BaCO3 (R3m): reaching a set band gap by adjusting strain along [0001] under uniaxial stress

My target is a band gap of 6.39 eV for BaCO3 (R3m), with a tolerance of 0.01 eV. I vary the strain along [0001] under uniaxial stress and calculate each setting with HSE06@PBE in GPAW 26.7.0. All structures were relaxed beforehand with r2SCAN, and I kept them fixed for the calculations reported here. I have set up calculations at 0, +1.5, +3 and +4.5 % only. Settings between these values are not possible.

At 0 % I get 6.50 eV.

Since the first value, taken at one end of the available settings, was too high, the remaining candidates all lie on a single side. Next comes +3 %, and it gives 6.39 eV. This meets the target within the tolerance, so I concluded the search after two runs.